Screening crystals of three elements for a target band gap

A search was undertaken among 12 crystals of three elements for a band gap of 1.895 eV, within 0.200 eV. Candidates are treated individually, with HSE06 in PySCF 2.15.1. The structures used here were relaxed beforehand with PBE.

The known values of mean atomic mass for the candidates are collected in the table below.

| candidate | structure | mean atomic mass (u) |
|---|---|---|
| AlInP2 | P-4m2 | 50.94 |
| Ag3I2Br | P-3m1 | 109.55 |
| Ge3SnSe4 | Cmmm | 81.56 |
| Si3GeSn4 | Cm | 78.97 |
| InAlSb2 | P3m1 | 96.33 |
| In2SeS | Pmn2_1 | 85.17 |
| Hg2SeS | P-4m2 | 128.05 |
| ScAlN2 | P3m1 | 24.99 |
| GaAl3As4 | P-43m | 56.29 |
| K3BrCl2 | P-6m2 | 44.68 |
| Hg2TeSe | P3m1 | 151.94 |
| Ga3SbAs2 | P3m1 | 80.13 |

For crystals of three elements, a higher mean atomic mass has mostly been accompanied by a smaller band gap in earlier results. This relation is used to direct the search. The search started from Ge3SnSe4, for which the calculated band gap is 0.000 eV. The result lies below the target. Accordingly, K3BrCl2 was selected, whose mean atomic mass of 44.68 u is lower. Its calculation yielded 5.450 eV. A linear estimate from the last two results suggests a mean atomic mass of roughly 68.74 u. The closest remaining candidate is Si3GeSn4, with 78.97 u, whose calculation yielded 0.228 eV. From a linear estimate through the last two points, a mean atomic mass of about 68.02 u is expected to meet the target. GaAl3As4, with 56.29 u, lies closest, and it gave 1.705 eV. The result matches the target of 1.895 eV, so this is the crystal that was looked for.